Target: density of TiO2 (Pnma) equal to 3.856 g/cm³ ± 0.006 g/cm³, varying the strain along [010] under uniaxial stress. Method: PET-OMAD-S, run in UPET 0.3.1. The set of permitted settings is restricted to -1.5, 0, +1.5 and +3 %.

At 0 % the calculation yields 3.907 g/cm³. Present result: too high. Relevant relation: stretching a crystal usually lowers its density. Next setting: +1.5 %. Result at +1.5 %: 3.874 g/cm³. The linear estimate based on the last two runs is +2.3 %. At +3 %, the nearest setting available, the result is 3.846 g/cm³. The target 3.856 g/cm³ is bracketed by the results for the adjacent settings +1.5 % and +3 %, and neither result is within the tolerance. Of the two, +3 % comes closer, at 3.846 g/cm³. Interpolating linearly, the target would be reached near +2.5 %.